The aim is to find, among 10 crystals of space group I-4m2, one with a minimum optical phonon frequency of 93 cm⁻¹ (tolerance 3 cm⁻¹). Each candidate is calculated in turn with PBEsol in VASP.

The table lists the bulk modulus for each candidate, from previous calculations.

```
candidate   bulk modulus (GPa)
CaCoNiGe2                  100
LaNbSi2O8                  186
AlB2SbP2                   110
Al2InAsN2                  121
Al2InAsP2                   75
Al2BSb2As                   72
AlSnBrN2                   120
MgZn2Te2Se                  49
Al5Sb3As2                   60
NaLu2CuO4                  132
```

The choice is guided by earlier results for crystals of space group I-4m2, where a higher bulk modulus mostly came with a higher minimum optical phonon frequency.

The calculated minimum optical phonon frequency of MgZn2Te2Se, the first candidate, is 46 cm⁻¹. That is below target. Next is AlSnBrN2, with a higher bulk modulus of 120 GPa. Result: 93 cm⁻¹. That is close enough to 93 cm⁻¹ to be within the tolerance, so this crystal is the one sought.